Identifying a crystal with a required transverse speed of sound among crystals that contain cadmium

Which of 9 crystals that contain cadmium has a transverse speed of sound of 2.100 km/s within 0.030 km/s? To answer this, candidates were calculated one after another using PBE as implemented in Quantum ESPRESSO.

For reference, the values of mean nearest-neighbour distance obtained in earlier calculations are summarised below for all candidates.

```
candidate       structure  mean nearest-neighbour distance (Å)
CdF2             fluorite                                2.377
Mg2ZnCdS4           I-42m                                2.417
LiCdPO4               I-4                                1.715
MgZnCd2Se2S2         Fmm2                                2.474
Zn2CdHgSe4          P-42m                                2.547
MgCdSeS              P3m1                                2.525
CdS           zinc blende                                2.570
CdO             rock salt                                2.390
CdAl2O4            spinel                                1.988
```

The choice of the next candidate draws on earlier results for crystals that contain cadmium, in which a larger mean nearest-neighbour distance was mostly accompanied by a lower transverse speed of sound.

For Zn2CdHgSe4, taken first, the result is 1.816 km/s. The result is under the target, so we moved to CdO, a crystal with a smaller mean nearest-neighbour distance (2.390 Å). Its value is 2.378 km/s. Joining the last two points by a straight line suggests a mean nearest-neighbour distance of roughly 2.468 Å. We therefore calculated MgZnCd2Se2S2 (2.474 Å), the closest of those left, obtaining 2.078 km/s. This crystal meets the requirement, and no further candidates were examined.